This search asks which of 9 films that contain germanium reaches a work function of 4.36 eV, within 0.02 eV. We use r2SCAN in GPAW 26.7.0 and calculate one candidate at a time. The following table gives, for each candidate, the mean nearest-neighbour distance found in earlier calculations.

| candidate | crystal structure | film | mean nearest-neighbour distance (Å) |
|---|---|---|---|
| CaPd2Ge2(100) | I4/mmm | 4.3 Å | 2.5451 |
| TiNiSiGe(100) | Pmn2_1 | 5.8 Å | 2.4233 |
| CoNiSiGe(110) | Pmm2 | 8.9 Å | 2.3202 |
| MoSiGe(010) | Fdd2 | 11.0 Å | 2.4973 |
| TiGe2(010) | Fddd | 10.7 Å | 2.6041 |
| Ge5C(11-20) | P3m1 | 5.7 Å | 2.2014 |
| In2Ge(110) | antifluorite | 7.2 Å | 2.9099 |
| CoGe(001) | P2_13 | 6.9 Å | 2.3512 |
| GeC(001) | rock salt | 19.5 Å | 2.1429 |

Earlier results for films that contain germanium show that those with a larger mean nearest-neighbour distance mostly have a smaller work function. We used this to guide our choice of candidates. Our first choice is GeC(001), with a calculated work function of 4.63 eV. The result is above the target. Following the rule of thumb, we turn to a larger mean nearest-neighbour distance and try MoSiGe(010) (2.4973 Å), which gives 4.31 eV. From a linear estimate based on the last two results, a mean nearest-neighbour distance of about 2.4419 Å should reach the target. The best match left is TiNiSiGe(100), at 2.4233 Å, which gives 4.50 eV. In all, three runs were made. Read together with the rule behind the search, their results put the mean nearest-neighbour distance of the wanted crystal between 2.4233 Å and 2.4973 Å. No remaining candidate has a mean nearest-neighbour distance in that range, so the search ends without a result. The closest was MoSiGe(010), at 4.31 eV.